Task: find the strain along [11-20] under uniaxial stress that brings the volume per atom of ZnS (wurtzite) to 18.797 Å³ (tolerance 0.010 Å³). Method: LDA, program: SIESTA. Admissible settings: -3, -2, -1 and 0 %. No intermediate values can be computed.

First run: 0 %, result 19.046 Å³. The current result is too high. It is known that stretching a crystal usually gives it more volume. The search therefore moves to -2 %, which yields 18.884 Å³.

From the last two runs, a straight line puts the target near -3.1 %. Taking the closest setting, -3 %, gives 18.800 Å³. The tolerance is met, so no further run is needed.